A target longitudinal speed of sound among crystals of space group P4mm

A longitudinal speed of sound of 4.937 km/s, within 0.090 km/s, is the target for a search among 12 crystals of space group P4mm. Each candidate is calculated in turn with MACE-MPA-0 in MACE. Earlier calculations give the mean nearest-neighbour distance of every candidate, as listed in the following table.

| candidate | mean nearest-neighbour distance (Å) |
|---|---|
| Fe2Pd3Pt3 | 2.7528 |
| Ti3Ta2CuRu4 | 2.6711 |
| ZrTi2TaN4 | 2.1087 |
| TaWSi2Ge2 | 2.6633 |
| NiPd | 2.5650 |
| NiCuPtMo9 | 2.7220 |
| Th2BiIO2 | 2.7101 |
| Al2NiCuRu2 | 2.5450 |
| CoNiPtRu | 2.5915 |
| MnCdCoSi | 2.4956 |
| TiCuRuW | 2.5885 |
| Hf2ZnPt | 2.7979 |

Among crystals of space group P4mm, a larger mean nearest-neighbour distance has mostly gone with a lower longitudinal speed of sound in earlier results. The choice of candidate is guided by this. The search starts with Th2BiIO2, which gives 3.158 km/s. A smaller mean nearest-neighbour distance is sought because the last value is too low. The candidate MnCdCoSi (2.4956 Å) is taken and gives 4.997 km/s. This is the crystal that was looked for. The search is concluded after two runs.